### Finding the right ionisation energy among films that contain chlorine

This section looks for a crystal among 12 films that contain chlorine whose ionisation energy is 7.59 eV, give or take 0.10 eV. Candidates are calculated one by one with PBEsol in Quantum ESPRESSO 7.5. For reference, the following table lists the band gap of each candidate, taken from earlier calculations.

| candidate | crystal structure | film | band gap (eV) |
|---|---|---|---|
| NaCl(001) | rock salt | 11.2 Å | 5.014 |
| Ca2SbCl(11-20) | P3m1 | 9.2 Å | 1.300 |
| Li3AgPCl(11-20) | R3m | 3.5 Å | 1.283 |
| PbCl2(010) | Pnma | 9.0 Å | 3.484 |
| CsRbCl2(10-10) | P-3m1 | 16.0 Å | 4.520 |
| K5Br2Cl3(11-20) | R-3m | 4.5 Å | 4.369 |
| Sb2PClO(100) | P4/nmm | 7.8 Å | 0.518 |
| NaAsClF5(001) | – | 8 Å, Cl at the surface | 3.631 |
| SrClF(11-20) | P6_3/mmc | 4.1 Å | 5.645 |
| Si3GeCl(010) | – | 13 Å, H-capped, Cl at the surface | 0.408 |
| KCl(001) | rock salt | 12.5 Å | 5.029 |
| TlBiCl4(010) | Cmmm | 10.1 Å | 1.942 |

Earlier work on films that contain chlorine suggests a helpful rule for them: where the band gap is larger, the ionisation energy is mostly higher as well. This guides the choice. First up is Li3AgPCl(11-20), which gives 3.38 eV. Too low, so a larger band gap is called for. The next choice is SrClF(11-20), at 5.645 eV, and it yields 7.60 eV. It therefore matches the target of 7.59 eV, and the search is complete.